Task: find the biaxial strain in the (001) plane that brings the density of ThSbTe (P4/nmm) to 8.80 g/cm³. The result may deviate by 0.01 g/cm³. We compute with r2SCAN in VASP. The available settings are 0, +0.5, +1 and +1.5 %. No others can be used.

The search begins at +1.5 %. This gives 8.64 g/cm³. The value so far is too low. We know that stretching a crystal usually lowers its density. The next setting is therefore +0.5 %. It gives 8.74 g/cm³. Draw a straight line through the last two points. It meets the target near -0.10 %. At 0 %, the closest setting, we get 8.80 g/cm³. The target of 8.80 g/cm³ is met within the tolerance. The search stops here.